Locating the pressure at which NbN (rock salt) attains a prescribed Fermi velocity

For NbN (rock salt), the aim is to find the pressure at which the Fermi velocity comes to 8.630 ×10⁵ m/s within 0.006 ×10⁵ m/s. Calculations with PBEsol, carried out in SIESTA 5.4.2, settle the matter. Only the settings 0, 1.5, 3 and 4.5 GPa are open to calculation, which means that the value in question has to be located within this fixed set.

At 3 GPa, the starting point, the result is 8.664 ×10⁵ m/s. Being too high, this calls for a change of setting, but its direction cannot be told from one run. A second run at 0 GPa gives 8.583 ×10⁵ m/s. Drawing a straight line through the last two points, one expects the target near 1.7 GPa. The run at 1.5 GPa, the nearest setting to this, yields 8.627 ×10⁵ m/s. This meets the target 8.630 ×10⁵ m/s within the tolerance, which concludes the search after three runs.